We ask at which share of Ga replaced by Al the band gap of GaAs (wurtzite) reaches 0.641 eV, within 0.060 eV. LDA calculations in GPAW answer this. Calculations are available only at 0, 25, 50, 75 and 100 %.

The search begins at 0 %, with a result of 0.454 eV. The search began at an end of the available settings. That result falls short of the target. The next candidate is 25 %, on the only side left. It yields 0.647 eV.

This value is close enough to 0.641 eV. The search is complete after two runs. Interpolated, the setting for exactly 0.641 eV is about 24.2 %.